# Tuning the mean nearest-neighbour distance of Si (diamond) by strain along [110] under uniaxial stress

The question is which strain along [110] under uniaxial stress brings the mean nearest-neighbour distance of Si (diamond) to 2.3387 Å, within 0.0009 Å. Each run uses revTPSS in VASP. Only the settings -2, -1, 0, +1 and +2 % are available for runs.

The search starts at 0 % and gets 2.3547 Å. The value so far is too high. Since stretching a crystal usually moves its atoms apart, the next run uses -2 %, which gives 2.3386 Å. This is within tolerance of the target, 2.3387 Å, and the search ends after two runs. By interpolation, about -1.99 % would give exactly 2.3387 Å.